To establish the pressure that gives K2S (antifluorite) a lattice parameter a of 6.99 Å (tolerance 0.03 Å), a series of PBEsol calculations was performed with VASP. Runs are available at 0, 2, 4, 6 and 8 GPa and at no other settings.

The search started at 2 GPa, where the value obtained was 7.14 Å. The current result was too high, and given that pressure usually shortens the lattice parameters, the appropriate next setting was 6 GPa. This run returned 6.88 Å. From a linear estimate through the last two runs, the target should be reached at roughly 4.3 GPa. At 4 GPa, the closest accessible setting, the value was 7.00 Å. The target is satisfied at 4 GPa, where the value is 7.00 Å. This required three runs.